We ask at which biaxial strain in the (001) plane the volume per atom of CoSi2 (fluorite) reaches 12.89 Å³ within 0.02 Å³, and answer this with CHGNet 0.3.0 calculations in the chgnet package. We compute this quantity only at -1.2, 0, +1.2 and +2.4 %.

The first run, at 0 %, gives 12.86 Å³.

The value so far is too low. Since stretching a crystal usually gives it more volume, the next run uses +2.4 %, which gives 13.03 Å³.

Since the results at 0 % and +2.4 % bracket the target, we choose +1.2 %, between them, and obtain 12.95 Å³.

Between 0 % and +1.2 %, two adjacent settings, the result passes through the target of 12.89 Å³ without either run landing within the tolerance. The better of the two is 0 %, at 12.86 Å³. A linear estimate puts the crossing at roughly +0.4 %.